Screening crystals that contain platinum by mean nearest-neighbour distance

Goal: among 15 crystals that contain platinum, find one with a mean nearest-neighbour distance of 2.34 Å, within 0.02 Å. Mean nearest-neighbour distance is calculated one candidate at a time with r2SCAN in the unnamed code.

Known mean atomic mass for each candidate:

\begin{tabular}{lr}
\hline
candidate & mean atomic mass (u) \\
\hline
MnGaPt2 (Heusler) & 129 \\
HfPtSi (Pnma) & 134 \\
NiPtIr2Si4 (Pm) & 94 \\
Ni4PtSi10 (Immm) & 47 \\
LuPtBi (half-Heusler) & 193 \\
Pt5Mo (P-62m) & 179 \\
Al4CoPt3 (R3) & 94 \\
YPt2SnP (P4/nmm) & 126 \\
Zr3Al3Cu2Pt (P-62m) & 75 \\
ZrPtSi2 (Pmn2\_1) & 86 \\
MnCoNi4Pt2Mo8 (I4/mmm) & 94 \\
Zr2Hf4Ni3Pt3Ge6 (Pmm2) & 116 \\
Cs2PtCl5F (I4mm) & 73 \\
Pt8Si5Ge3 (Pm) & 120 \\
Ag5Pt3 (R-3m) & 141 \\
\hline
\end{tabular}

The choice follows a trend seen before in crystals that contain platinum. A higher mean atomic mass there mostly means a larger mean nearest-neighbour distance.

1. Starting with Al4CoPt3, the mean nearest-neighbour distance comes out as 2.49 Å.
2. This is too high, so a crystal with a lower mean atomic mass comes next: Cs2PtCl5F, whose mean atomic mass is 73 u. It gives 2.53 Å.
3. Cs2PtCl5F goes the wrong way. Mean atomic mass alone does not decide the outcome. Result too high. Next candidate Ni4PtSi10, mean atomic mass 47 u, lower than before. Result 2.35 Å.

The result is close enough to 2.34 Å, so this crystal is the one. Search finished.